This search asks which of 12 crystals that contain calcium has a formation energy of -2.009 eV/atom, within 0.100 eV/atom. We calculate the formation energy with MACE-MPA-0 in MACE 0.3.16, one candidate at a time. Earlier calculations give the mean nearest-neighbour distance of each candidate, listed below.

| candidate | structure | mean nearest-neighbour distance (Å) |
|---|---|---|
| CaCN2 | R-3m | 1.55 |
| Ca3Cd8 | Im-3m | 3.09 |
| Sr3CaAs2H2 | Fmmm | 2.66 |
| Ca2RuPbO6 | P4/mmm | 2.16 |
| CaYScO4 | I4mm | 2.07 |
| CaSn2PbO6 | I-42m | 2.17 |
| Ca2ScNbO6 | Pmm2 | 2.03 |
| Ca4SeO3 | Pm-3m | 2.62 |
| CaLiCu4 | Cmmm | 2.59 |
| CaSc2ZrO6 | R32 | 2.05 |
| CaCu5 | F-43m | 2.64 |
| Ca3MgSe4 | Imm2 | 2.80 |

In earlier results, crystals that contain calcium whose mean nearest-neighbour distance is larger mostly show a formation energy that is higher. The choice of candidates relies on this.

We start with CaSc2ZrO6, whose formation energy comes out as -3.368 eV/atom.

Too low, so we choose CaLiCu4, whose mean nearest-neighbour distance is larger at 2.59 Å. Its result is -0.121 eV/atom.

From a straight line through the last two points, the target lies at a mean nearest-neighbour distance near 2.28 Å. The nearest remaining crystal, CaSn2PbO6 at 2.17 Å, returns -1.943 eV/atom.

This is the crystal the search looks for, so the search stops.